The question here is which biaxial strain in the (0001) plane gives ScGaO3 (P6_3/mmc) a band gap of 2.859 eV, within 0.006 eV. We calculate the band gap with PBEsol, using Quantum ESPRESSO 7.5. Only the settings -1, 0, +1 and +2 % are open to us for calculations.

We start at +1 % and obtain 2.816 eV. We are below the target but cannot yet tell which way to go, so we run at +2 % as well. This gives 2.780 eV. A straight line through the last two runs reaches the target at about -0.2 %. The nearest available setting is 0 %, which gives 2.858 eV. This lies within the tolerance of the target, so the search ends after three runs.